Here the goal is a volume per atom of 30.295 Å³ for Bi2TeSe2 (R-3m), to within 0.100 Å³, by adjusting the share of Se replaced by S. I did the calculations with r2SCAN+D3(BJ) in VASP. The only settings I can do runs at are 0, 33.3, 66.7, 83.3 and 100 %.

At 83.3 % the first calculation gives 29.229 Å³. That is too low, and one run doesn't tell me which way to go, so I made a second run at 100 %. It gives 28.864 Å³. A straight line through the last two runs reaches the target at about 35 %. The nearest setting I can use is 33.3 %, which gives 30.238 Å³. That falls inside the tolerance, and the search took three runs in total.